For RbYS2 (R-3m), we search for the pressure that yields a band gap of 1.87 eV within 0.01 eV, running LDA calculations in SIESTA. We restrict the runs to 0, 0.5, 1 and 2 GPa, and no intermediate settings are computed.

The search starts at 0 GPa, where the result is 1.96 eV. With the first run at the edge of the range and its value too high, every remaining candidate lies on one side. The search turns to 0.5 GPa and obtains 1.94 eV. The two most recent runs define a straight line that meets the target at about 2.25 GPa. The run at 2 GPa, the nearest available setting, gives 1.87 eV. This is within the tolerance of the target value, so the search ends.